**Adjustment of pressure to set the lattice parameter a of Li2LaIn (Heusler)**

At which pressure does the lattice parameter a of Li2LaIn (Heusler) come to 7.10 Å, within 0.01 Å? Runs with r2SCAN in VASP 6.6.1 were made to find out. The set of settings was fixed in advance at 0, 0.5, 1 and 2 GPa, so runs could be made at these values only.

The search began at 0 GPa, which gave 7.12 Å.

So far the value had been too high. It is known that pressure usually shortens the lattice parameters. On that basis 0.5 GPa was chosen next, and it gave 7.10 Å. That met the target of 7.10 Å within the tolerance, so the search stopped.